### Selecting from crystals with the rock-salt structure by minimum direct gap

Sought is the one among 8 crystals with the rock-salt structure whose minimum direct gap equals 5.2 eV within 0.1 eV. Each candidate is calculated in turn with PBE+SOC using FLEUR. With r2SCAN, the crystal structures had been relaxed prior to the calculations reported here.

Already available for all candidates is the mean atomic mass, listed here.

```
candidate  mean atomic mass (u)
GeTe                        100
RbCl                         60
RbI                         106
CsCl                         84
NaCl                         29
LiI                          67
NaI                          75
AgCl                         72
```

Since earlier results for crystals with the rock-salt structure show a smaller minimum direct gap mostly where the mean atomic mass is higher, the candidates are chosen with this in mind. Starting with GeTe, the calculation gives 0.2 eV. Too low. Moving to a lower mean atomic mass, the next choice is NaCl (29 u), which yields 5.2 eV. The target of 5.2 eV is met within the tolerance by this crystal, and no further candidates are needed.